It was to be determined which of 11 crystals that contain tungsten has a formation energy of -1.05 eV/atom within 0.03 eV/atom. Candidates were calculated one after the other using VASP 6.6.1 at the PBE+D3(BJ) level. The mean nearest-neighbour distance of each candidate is known from earlier calculations and is listed below.

| candidate | structure | mean nearest-neighbour distance (Å) |
|---|---|---|
| Re2W2TeSe7 | P3m1 | 2.54 |
| Ta2ReWS8 | Pmm2 | 2.41 |
| W3MoSe4S4 | P-6m2 | 2.47 |
| TaWTe3Se | Pm | 2.71 |
| TaW2MoS8 | Pmm2 | 2.41 |
| Nb2WMoSe8 | Pmm2 | 2.55 |
| Ti2W2SeS7 | Pm | 2.41 |
| HfWSe2S2 | P3m1 | 2.52 |
| TaW3Te2Se6 | Pmm2 | 2.58 |
| NbWSeS3 | P3m1 | 2.46 |
| WMo3O8 | P-6m2 | 2.04 |

In earlier results for crystals that contain tungsten, candidates with a larger mean nearest-neighbour distance mostly showed a higher formation energy as well. The search is directed accordingly.

For WMo3O8, calculated first, the result was -1.90 eV/atom.

The value falls short of the target. Accordingly, Ta2ReWS8, whose mean nearest-neighbour distance is larger at 2.41 Å, was calculated next and yielded -1.03 eV/atom.

This crystal meets the tolerance and is recorded as the result of the search, which required two runs.